To find which of 12 crystals that contain carbon has a formation energy of -1.597 eV/atom within 0.070 eV/atom, I calculated the candidates one by one with PBE in VASP. The volume per atom of each candidate is known from earlier calculations and is listed below.

```
candidate           volume per atom (Å³)
ZrGeSn3C3 (R3m)                    19.16
Nb4SiCN2 (I4/mmm)                  12.48
Si2Ge2SnC (Cm)                     19.29
Zr7C3N4 (C2/m)                     12.54
MgAl2C2 (P-3m1)                    11.58
Hf4CN3 (C2/m)                      11.89
Zr3HfC3N (Amm2)                    12.72
Ti4CN3 (Cmmm)                       9.73
Si5Ge2C (Pm)                       18.41
Sm4V4Pd8C (P4/mmm)                 18.13
V4ZnPbC2 (P-6m2)                   13.29
Sc3InC (Pm-3m)                     18.92
```

I picked the next candidate using a trend seen in earlier results for crystals that contain carbon, where those with a larger volume per atom mostly also have a higher formation energy.

Starting with ZrGeSn3C3, I obtain 0.559 eV/atom. Because this is too high, I picked MgAl2C2 next, with a smaller volume per atom (11.58 Å³). The calculation yields -0.123 eV/atom. To bring the result down, I turned to Ti4CN3, which has a smaller volume per atom of 9.73 Å³. Its result is -1.551 eV/atom. That is within the tolerance of the target, and I stopped the search at this crystal.